The aim is the pressure that brings the volume per atom of CdS (zinc blende) to 22.35 Å³, within 0.10 Å³. Calculations with PBEsol in Quantum ESPRESSO 7.5 answer this. Computations were restricted to 0, 2, 4 and 8 GPa.

Starting at 4 GPa, the result is 23.44 Å³.

As pressure lowers the volume per atom and the result so far is too high, the search moves to 8 GPa, giving 22.41 Å³. The target of 22.35 Å³ is thus met within tolerance, after two runs.